## Determination of the share of Se replaced by Te that yields a prescribed lattice parameter a in PbSe (rock salt)

A sequence of runs with PET-MAD-S 1.6 in UPET 0.3.1 is carried out to identify the share of Se replaced by Te at which the lattice parameter a of PbSe (rock salt) equals 6.4658 Å within 0.0200 Å. The settings considered here are restricted to 0, 25, 50, 75 and 100 %.

The search is begun at 100 %, where 6.5496 Å is found. Since the result at the outermost setting already exceeded the target, only settings on one side were left. The calculation was then repeated with 75 %, which gave 6.4696 Å. The target is thus reached within the tolerance, and the search was completed after two runs.